We seek the biaxial strain in the (110) plane at which TiBeCo2 (Heusler) attains a mean nearest-neighbour distance of 2.3766 Å to within 0.0006 Å, determining it through PBEsol calculations in VASP 6.6.1. Only the settings 0, +0.75, +1.5 and +2.25 % are accessible to the calculations, which restricts the comparison to these points.

A calculation at 0 % provides the starting value of 2.3881 Å. A value that is too high at the very end of the range leaves only the settings on one side to be tried, and the search accordingly moved to +0.75 %, where the result was 2.3843 Å. A linear estimate based on the two latest runs gives roughly +2.27 %, and the calculation at the closest available setting, +2.25 %, returns 2.3763 Å. This value is within the tolerance of the target, so no further runs were needed, and the search was complete after three runs.

All of the runs mentioned in this section appear in the table below, listed in the order they were performed.

| strain (%) | mean nearest-neighbour distance (Å) |
|---|---|
| 0 | 2.3881 |
| 0.75 | 2.3843 |
| 2.25 | 2.3763 |